### MoP (WC type): biaxial strain in the (0001) plane required for a target minimum optical phonon frequency

We seek the biaxial strain in the (0001) plane at which the minimum optical phonon frequency of MoP (WC type) reaches 385.0 cm⁻¹ within 5.0 cm⁻¹, using calculations with optB88-vdW in SIESTA. The accessible settings are limited to -2.4, -1.2, +1.2 and +2.4 %.

We start at −1.2 %, which gives 396.0 cm⁻¹. The result is above the target. To find the direction, a second run is made at −2.4 %, which gives 401.7 cm⁻¹. From a straight line through the last two results, the target lies at about +1.1 %. We run at +1.2 %, the nearest setting available, and obtain 370.9 cm⁻¹. Neither −1.2 % nor +1.2 %, which are neighbours among the available settings, gives a result within tolerance, although the target 385.0 cm⁻¹ lies between their results. Of the two, −1.2 % is closer, with 396.0 cm⁻¹. A linear estimate places the target at about −0.1 %.

All runs described above are listed below in the order in which they were performed.

```
strain (%)	min. optical phonon at Γ (cm⁻¹)
-1.2	396.0
-2.4	401.7
1.2	370.9
```